## Search over biaxial strain in the (110) plane for a chosen density of TiC (rock salt)

Question: at which biaxial strain in the (110) plane does the density of TiC (rock salt) reach 4.97 g/cm³, within 0.01 g/cm³? I answer it with GFN1-xTB calculations in tblite. My calculations are restricted to -0.8, 0, +0.8 and +1.6 %, so the answer has to come from those runs.

The first setting I try is 0 %. Result: 5.07 g/cm³.

The last result is too high, and stretching a crystal usually lowers its density. I therefore chose +0.8 % as the next setting. Result: 5.02 g/cm³.

From a straight line through the last two runs the target should lie at about +1.60 %. At +1.6 %, the closest I can use, I get 4.98 g/cm³.

That is inside the tolerance, and I need no further runs.